**Which of the films with (0001) faces has the wanted ionisation energy**

Calculations with PBE, run in CP2K, are used here to find which of 13 films with (0001) faces has an ionisation energy of 7.150 eV, within a tolerance of 0.200 eV, testing one candidate at a time. The atomic positions and cell shapes come from an earlier relaxation with PBEsol, a different method from the one used for the values themselves. For each of the candidates, the band gap is known from previous calculations:

| candidate | crystal structure | film | band gap (eV) |
|---|---|---|---|
| SnO2(0001) | P3_221 | 10.4 Å | 1.877 |
| Sn3N4(0001) | P6_3/m | 6.9 Å | 0.223 |
| Mg2Pt3O8(0001) | R-3m | 14.5 Å | 1.361 |
| Si3N4(0001) | – | 7 Å, N at the surface | 1.948 |
| In2O3(0001) | R-3c | 7.3 Å | 1.647 |
| Ga2O3(0001) | R-3c | 13.4 Å | 2.787 |
| ScGa3O6(0001) | – | 9 Å, Sc at the surface | 2.649 |
| Sr3AlN3(0001) | P6_3/m | 13.3 Å | 0.655 |
| GeO2(0001) | P3_221 | 11.4 Å | 3.588 |
| Na3Sb(0001) | P6_3/mmc | 4.7 Å | 0.649 |
| LiNbO3(0001) | R-3 | 4.7 Å | 4.072 |
| MgTiO3(0001) | R-3 | 18.5 Å | 3.590 |
| Sr3GaN3(0001) | P6_3/m | 8.1 Å | 0.747 |

For films with (0001) faces, earlier results suggest a useful rule: where the band gap is larger, the ionisation energy is mostly higher too. This helps decide which candidate to try.

For Sn3N4(0001), tried first, the ionisation energy is 5.323 eV.

Since the value falls short, the search moves to In2O3(0001), whose band gap of 1.647 eV is larger. It gives 6.767 eV.

Joining the last two results with a straight line points to a band gap near 2.025 eV. The closest remaining candidate is Si3N4(0001), at 1.948 eV, which yields 5.976 eV.

With Si3N4(0001), the value went the wrong way despite the rule of thumb. Clearly the band gap is not the only factor, and the search continues. Since the value falls short, the search moves to Ga2O3(0001), whose band gap of 2.787 eV is larger. It gives 6.979 eV.

The target of 7.150 eV has now been reached closely enough, and this crystal ends the search after four runs.